At which pressure does the band gap of ScAlN2 (P4/mmm) reach 0.545 eV, within 0.004 eV? PBEsol calculations in GPAW answer this. Only 0, 3, 6 and 9 GPa are available as settings for the runs.

The run at 0 GPa comes first and returns 0.599 eV.

Since the first run, at an extreme setting, came out too high, the search can only move in one direction. 3 GPa is next and yields 0.570 eV.

The linear estimate from the last two runs is about 5.6 GPa, so the next run is at 6 GPa, the closest available setting: 0.542 eV.

The result is close enough to 0.545 eV, and the search ends here.